## Selection among films with (100) faces by work function

This search looks for a crystal with a work function of 3.80 eV, within 0.04 eV, among 16 films with (100) faces. Each candidate is calculated separately with r2SCAN+SOC as implemented in the unnamed plane-wave code. Earlier calculations give the following values of mean nearest-neighbour distance for the candidates.

| candidate | crystal structure | film | mean nearest-neighbour distance (Å) |
|---|---|---|---|
| YCu2Si2(100) | I4/mmm | 5.9 Å | 2.46 |
| Ta8W(100) | I4/mmm | 19.6 Å | 2.78 |
| Cu2AgSn(100) | – | 7 Å, Cu at the surface | 2.64 |
| Ta4W(100) | I4/m | 3.6 Å | 2.67 |
| Ir2SO3(100) | – | 9 Å, S at the surface | 2.00 |
| Zr2WSi2(100) | P4/mbm | 10.0 Å | 2.58 |
| RuSn2(100) | I4/mcm | 6.4 Å | 2.65 |
| VRh8(100) | I4/mmm | 8.0 Å | 2.57 |
| ZnGaCuIr(100) | I-4m2 | 5.7 Å | 2.55 |
| CuAuSn(100) | I4/mmm | 4.1 Å | 2.59 |
| LaMg2Zn2(100) | I4/mmm | 4.3 Å | 2.72 |
| YScSb(100) | P4/nmm | 8.6 Å | 3.05 |
| Zr2TaGe2(100) | P4/mbm | 3.5 Å | 2.75 |
| Ag3Sn(100) | – | 7 Å, Ag at the surface | 2.93 |
| Hf2In5(100) | P4/mbm | 5.1 Å | 3.03 |
| BaAg2Ge2(100) | I4/mmm | 9.1 Å | 2.73 |

For films with (100) faces, earlier results indicate that the work function is mostly smaller where the mean nearest-neighbour distance is larger. This trend is used to select the next candidate.

YCu2Si2(100) is calculated first. Its work function is 4.23 eV. Since the value exceeds the target, the search moves to a larger mean nearest-neighbour distance and takes Ta4W(100) (2.67 Å). Its result is 4.09 eV. As the result lies above the target, Ta8W(100) is chosen next for its larger mean nearest-neighbour distance of 2.78 Å. It yields 3.81 eV. The value is within the tolerance of the target, so this is the crystal that was looked for, and three runs were needed.